For Ga8SbP7 (Cm), the strain along [010] under uniaxial stress is sought that yields a density of 3.989 g/cm³, with a tolerance of 0.006 g/cm³. Answers are obtained from GFN1-xTB calculations carried out with tblite 0.8.0. Calculations could be carried out only at 0, +1.5, +3 and +4.5 %.

A first calculation is made at 0 %, giving 4.007 g/cm³. The current value is too high. As stretching a crystal usually lowers its density, the appropriate next setting is +3 %, for which the calculation returned 3.951 g/cm³. The straight line through the preceding two runs meets the target at roughly +1.0 %. At the nearest available setting, +1.5 %, the result is 3.979 g/cm³. Although 0 % and +1.5 % are neighbouring settings whose results enclose the target of 3.989 g/cm³, both remain outside the tolerance. The search therefore ends without a match. The closest result, 3.979 g/cm³, belongs to +1.5 %, and interpolation suggests that the target would be reached at about +1.0 %.